## A target change in volume per atom among gallium-doped crystals that contain silicon

Among 11 gallium-doped crystals that contain silicon, which one has a change in volume per atom of 0.650 %, within 0.080 %? We calculate the change in volume per atom one candidate at a time with PET-OMat-S in UPET. The earlier calculations give us the distance to the site's neighbours of every candidate, as the table shows:

| candidate | crystal structure | defect | mean distance to neighbours (Å) |
|---|---|---|---|
| TiNi4SiO8 | F-43m | Ga-doped, cell of 28 atoms | 2.04 |
| Si5Ge3 | R3m | Ga-doped, cell of 32 atoms | 2.41 |
| Si2GeC | R3m | Ga-doped, cell of 32 atoms | 2.15 |
| NiSi | Pnma | Ga-doped, cell of 32 atoms | 2.50 |
| HgSiN2 | R3m | Ga-doped, cell of 28 atoms | 1.85 |
| ZrSi2 | Fddd | Ga-doped, cell of 36 atoms | 3.00 |
| SrSiO3 | cubic perovskite | Ga-doped, cell of 40 atoms | 1.99 |
| Si3N4 | P6_3/m | Ga-doped, cell of 28 atoms | 1.89 |
| Cd2SiGeO6 | R3 | Ga-doped, cell of 40 atoms | 2.01 |
| Si3C | P-4m2 | Ga-doped, +1.2% biaxial strain in the (001) plane, cell of 32 atoms | 2.34 |
| NiSiAs | half-Heusler | Ga-doped, cell of 24 atoms | 2.53 |

What guides the choice is a trend in earlier results for gallium-doped crystals that contain silicon: where the distance to the site's neighbours is larger, the change in volume per atom is mostly smaller.

1. The first calculation is for Ga-doped Cd2SiGeO6, and the result is 1.645 %.
2. We're above the target, so we pick Ga-doped Si5Ge3, whose distance to the site's neighbours of 2.41 Å is larger. That gives 0.716 %.

That settles it: this crystal is the one we were looking for.